**Finding the thickness of a film with (010) faces that gives ZrTiN (Cmmm) a chosen work function**

The target is a work function of 3.317 eV for ZrTiN (Cmmm), with a tolerance of 0.004 eV. Runs with PBE in GPAW 26.7.0 are made at different values of the thickness of a film with (010) faces until it is met. Calculations are available only at 3.8, 7.7, 11.5 and 15.4 Å.

Starting at 3.8 Å, the calculation returns 3.477 eV. The first run used an extreme setting, and its value was too high. Only settings on one side therefore remain. The next run uses 7.7 Å. It gives 3.355 eV. The last change brought the value closer without reaching the target. A further step to 11.5 Å gives 3.325 eV. The value moved toward the target but did not reach it. A run further along, at 15.4 Å, gives 3.315 eV. With this value the target is reached within the tolerance. The search is complete.